## Biaxial strain in the (111) plane as a control on the density of Co3O4 (Fd-3m)

The task is to find the biaxial strain in the (111) plane at which Co3O4 (Fd-3m) has a density of 6.384 g/cm³, to within 0.007 g/cm³. The calculations use PBEsol in VASP 6.6.1. Only the settings -2.25, -1.5, -0.75 and 0 % are available for runs.

We start at 0 % and obtain 6.291 g/cm³. The value so far is too low. Since stretching a crystal usually lowers its density, the next run uses -1.5 %. It gives 6.387 g/cm³.

This falls within the tolerance. The search is complete after two runs. Interpolated between the runs, 6.384 g/cm³ corresponds to about -1.453 %.